**Crystals of space group Cm with a given minimum direct gap**

Target: a minimum direct gap of 0.6 eV (within 0.1 eV) among 13 crystals of space group Cm. Candidates are calculated one at a time with PBE using VASP.

The following values of volume per atom come from earlier calculations on the candidates.

| candidate | volume per atom (Å³) |
|---|---|
| Al2InAsP2 | 23.44 |
| Al5InAs6 | 24.44 |
| Zn5CdS6 | 21.11 |
| Ba4Zn2Bi2AsP | 34.28 |
| ZrHf3O8 | 14.76 |
| MgCdSn3Se5 | 25.87 |
| Tl3AsSe2S | 31.10 |
| Zr3Hf3N4O6 | 14.26 |
| Cd3HgSe2S2 | 28.15 |
| Ga2B3As2N3 | 11.28 |
| ZnSn2PbO6 | 16.91 |
| GeSnTeSe | 28.41 |
| Mg3CdO4 | 13.32 |

Within crystals of space group Cm, earlier data link a larger volume per atom with a smaller minimum direct gap in most cases. This guides the choice, and the rule is not applied beyond crystals of space group Cm.

First candidate: Mg3CdO4, giving 1.8 eV. The result exceeds the target. Next is Zn5CdS6, whose volume per atom is larger at 21.11 Å³, and it gives 1.8 eV. The next candidate, Cd3HgSe2S2, has a larger volume per atom of 28.15 Å³ and gives 0.3 eV. A straight line through the last two results puts the target at a volume per atom of about 26.74 Å³. MgCdSn3Se5 comes nearest among those left (25.87 Å³) and gives 0.6 eV. Target reached: MgCdSn3Se5 gives 0.6 eV, after four runs in total.